## The strain along [100] under uniaxial stress required for a given density of Li2ZnSeO (P4/mmm)

Calculations with MACE-MPA-0 in MACE are used to find the strain along [100] under uniaxial stress at which the density of Li2ZnSeO (P4/mmm) comes to 4.36 g/cm³, allowing a deviation of 0.01 g/cm³. The available settings are restricted to -1.2, 0, +1.2 and +2.4 %, and no intermediate values can be computed.

The search begins at 0 %, where the value obtained is 4.39 g/cm³. At this stage the result is too high. It is known that stretching a crystal usually lowers its density, and the search therefore moves to +1.2 %, where the value is 4.36 g/cm³. It agrees with the target of 4.36 g/cm³ within the tolerance, which concludes the search.